The question is at which isotropic strain the band gap of Mg2Ge (antifluorite) reaches 0.17 eV, within 0.01 eV. I answer it with PBE calculations in the unnamed code. Only the following settings can be run: -5.76, -3.12, -1.25, -0.76 and 0 %.

Starting point: -1.25 %, with a result of 0.13 eV. The result lies below the target. To see which way the value moves, I made a second run at -5.76 %. It comes out at 0.00 eV. A straight line through the last two runs reaches the target at about +0.14 %. The nearest available setting is 0 %, which gives 0.17 eV. That meets the target within tolerance. I ended the search after three runs.